**Finding the share of P replaced by Nb that gives KAg2PS4 (I-42m) a chosen volume per atom**

We want the share of P replaced by Nb at which KAg2PS4 (I-42m) has a volume per atom of 24.21 Å³. A deviation of up to 0.20 Å³ is acceptable. The calculations use MACE-MPA-0 in MACE. Runs are available only at 0, 33.3, 66.7 and 100 %.

The search starts at 66.7 %, which gives 25.10 Å³. This value is too high. One run does not show which way to go. So a second run is made at 0 %, and it gives 23.42 Å³. Fitting a straight line to the last two runs gives about 31 %. So the next run is at 33.3 %. It gives 24.10 Å³. The result is close enough to 24.21 Å³. The search is complete after three runs.